### Target film height of W3Se2S4 (single layer): scan over biaxial strain in its plane

The task was to find the biaxial strain in its plane at which the film height of W3Se2S4 (single layer) reached 3.231 Å, within 0.005 Å. This was answered with calculations using GFN1-xTB in tblite 0.8.0. Calculations were possible only at 0, +1.5, +3 and +4.5 %, so the search was restricted to these settings.

A first run was made at +4.5 %. It gave 3.172 Å.

The first result, obtained at the end of the available range, was too low. Only one direction was left to search, and +1.5 % was tried next. It gave 3.232 Å. The value fell within the tolerance around the target of 3.231 Å, which ended the search.